We want the biaxial strain in the (001) plane at which Ba2SrTi3O9 (P4mm) has a mean nearest-neighbour distance of 2.0773 Å. A tolerance of 0.0010 Å is allowed. The runs use revPBE in SIESTA. Only -2.4, -1.6, -0.8 and 0 % can be used as settings.

The first run is at -1.6 %. It gives 2.0672 Å. So far the value is too low. Physics helps here: stretching a crystal usually moves its atoms apart. The next run therefore uses -0.8 % and gives 2.0775 Å. That is close enough to 2.0773 Å. We stop here.